The target is a density of 6.893 g/cm³ for LaAl3Au (I4mm), with a tolerance of 0.020 g/cm³. The setting varied is pressure. Each run is an r2SCAN+rVV10 calculation in VASP 6.6.1. Calculations can be run at 0, 1.5, 3 and 6 GPa and at no other settings.

First run: 7.091 g/cm³ at 6 GPa. A value that is too high calls for a change of setting. It is known that pressure raises the density. This points to 1.5 GPa. With 1.5 GPa, the value is 6.805 g/cm³. A straight line through the last two runs reaches the target at about 2.9 GPa. The nearest available setting is 3 GPa. It gives 6.905 g/cm³. The search ends here, after three runs. The result is within the tolerance.